The question here is which pressure brings the change in volume per atom of Fe2TeS6 (P4_2/mnm) to -17.8 %, with a tolerance of 0.5 %. The runs were done with PET-OMat-S in UPET 0.3.1. Only the settings 5, 10, 15 and 20 GPa are available for runs.

The search begins with a run at 15 GPa, which gives -15.3 %.

We are above the target and cannot yet tell which way to move, so we run at 20 GPa. The result is -18.0 %.

This result is close enough to -17.8 %, so we stop here.

An interpolation between the runs puts the exact value of -17.8 % at about 19.63 GPa.